For TaGa3 (I4/mmm), the pressure is varied until the lattice parameter a is 3.77 Å within 0.01 Å. Each run is an r2SCAN calculation in GPAW. We can run at 0, 3, 6 and 9 GPa, nothing in between.

At 0 GPa the result is 3.80 Å. Next run: 6 GPa, chosen because the value is too high and pressure usually shortens the lattice parameters. It gives 3.75 Å. A linear estimate from the last two runs points to about 3.6 GPa. The closest available setting, 3 GPa, gives 3.77 Å. The search ends with this run, as the result lies within the tolerance.